## Finding the share of Br replaced by I at which LiBr (rock salt) reaches a set mean nearest-neighbour distance

This search concerns LiBr (rock salt): which share of Br replaced by I gives a mean nearest-neighbour distance of 2.849 Å, within 0.010 Å? Each run is an LAK calculation in VASP. The settings available for the runs are 0, 25, 50 and 75 %, and no others.

First setting: 75 %. Result: 2.993 Å. The value from the first run, made at the extreme setting, is too high. With only one direction left, we take 25 % next. The result is 2.847 Å. That result is close enough to the target of 2.849 Å, and we stop after two runs.